## Volume per atom of BC2N (Pmm2) as a function of strain along [010] under uniaxial stress

For BC2N (Pmm2), the volume per atom is to be brought to 5.990 Å³, within 0.010 Å³, by choice of strain along [010] under uniaxial stress. Each run is a calculation with LDA in SIESTA. Admissible settings: 0, +1.5, +3 and +4.5 %. No intermediate values can be computed.

A first calculation at 0 % returns 5.773 Å³. The current result is too low. It is known that stretching a crystal usually gives it more volume. The search therefore moves to +3 %, which yields 5.918 Å³. From the last two runs, a straight line puts the target near +4.5 %. Taking the closest setting, +4.5 %, gives 5.990 Å³. This meets the target 5.990 Å³ within the tolerance. The search ends, having taken three runs.

All runs are summarised below, in the order of execution.

| strain (%) | volume per atom (Å³) |
|---|---|
| 0 | 5.773 |
| 3 | 5.918 |
| 4.5 | 5.990 |